**Strain along [100] under uniaxial stress as a means to set the volume per atom of YSc4GaN6 (P2/m)**

For YSc4GaN6 (P2/m), the volume per atom is to reach 11.49 Å³, within 0.02 Å³. The strain along [100] under uniaxial stress needed for this is found with PBEsol calculations in VASP. Runs are available only at 0, +1.5, +3 and +4.5 %.

The search starts at +3 %. This gives 11.71 Å³. So far the value is too high. It is known that stretching a crystal usually gives it more volume. The search therefore moves to 0 %, which gives 11.50 Å³. With this, the target is reached. Two runs were needed in total.